One candidate at a time, the substitution energy of 10 indium-doped crystals that contain sulfur is calculated with PET-OMat-S+D3(BJ) in UPET 0.3.1 until one lies within 0.20 eV of 4.82 eV.

The table below lists the change in volume per atom for each candidate, taken from earlier calculations.

```
candidate   crystal structure                      defect  change in volume (%)
WMoS4                    Pmma  In-doped, cell of 24 atoms                  3.02
Zn3SeS2                  P3m1  In-doped, cell of 36 atoms                  1.66
MoSnS4                  P-6m2  In-doped, cell of 24 atoms                 -0.57
MoSeS                    P3m1  In-doped, cell of 36 atoms                  1.78
Hg3TeS2                  P3m1  In-doped, cell of 24 atoms                  0.53
ZrSn2Se5S                P3m1  In-doped, cell of 36 atoms                 -0.36
Mo4TeSe3S4               P3m1  In-doped, cell of 36 atoms                  1.46
MgCd2S3                P6_3mc  In-doped, cell of 36 atoms                  0.37
W2Mo2Se5S3               P3m1  In-doped, cell of 36 atoms                  1.94
Mo4SeS7                  P3m1  In-doped, cell of 48 atoms                  1.37
```

For indium-doped crystals that contain sulfur, earlier results point to a link: a larger change in volume per atom usually comes with a higher substitution energy. The search uses this as a guide.

Starting with In-doped Hg3TeS2, the calculation gives -0.74 eV. This is too low, so a crystal with a larger change in volume per atom is next: In-doped WMoS4, with 3.02 %. It gives 4.87 eV. That value lies close enough to 4.82 eV, and this crystal ends the search after two runs.